This brief searches 11 crystals of four elements for one whose minimum direct gap is 4.981 eV, to within 0.100 eV. Each candidate is calculated in turn with HSE06@PBE, using GPAW. These calculations start from structures that had already been relaxed with PBEsol.

Each candidate is listed here with its mean atomic mass, which needs no new calculation.

| candidate | structure | mean atomic mass (u) |
|---|---|---|
| CaHgAsI | Pmm2 | 110.6 |
| Mg2Hg2SeS3 | P3m1 | 78.1 |
| YIn2BiO6 | P-3m1 | 62.4 |
| Ga2In2AsP3 | Pmm2 | 67.1 |
| Na4SrSe2I2 | P4/mmm | 65.7 |
| KLiTa2O6 | R3 | 50.4 |
| Rb2TeI3Cl3 | R3m | 87.3 |
| AlGaIn6N8 | P3m1 | 56.1 |
| AlGa4As4P | Cm | 63.7 |
| BaZrAl2O6 | R32 | 37.9 |
| SrZrAl2O6 | R32 | 32.9 |

Within crystals of four elements, those with a higher mean atomic mass have mostly shown a smaller minimum direct gap in earlier results, and this guides the search.

1. The first candidate is AlGa4As4P, and its minimum direct gap comes out as 1.814 eV.
2. Since the value is too low, we turn to SrZrAl2O6, with a lower mean atomic mass of 32.9 u. The result is 5.545 eV.
3. A linear estimate based on the last two results points to a mean atomic mass of about 37.6 u, and BaZrAl2O6, the nearest remaining candidate at 37.9 u, yields 5.038 eV.

With this result, the search has found its crystal after three runs.